This section finds the biaxial strain in the (100) plane at which MgB2H8 (P4_2nm) has a volume per atom of 8.441 Å³, within 0.007 Å³. The runs use PBEsol in Quantum ESPRESSO 7.5. The calculations cover only the settings -1, -0.5, 0, +0.5 and +1 %.

The search starts at 0 %. This gives 8.406 Å³. The result so far is too low. Since stretching a crystal usually gives it more volume, the next setting is +0.5 %. It gives 8.443 Å³. This lies close enough to the target of 8.441 Å³. The search stops after two runs. By interpolation between the runs, 8.441 Å³ itself would lie at about +0.473 %.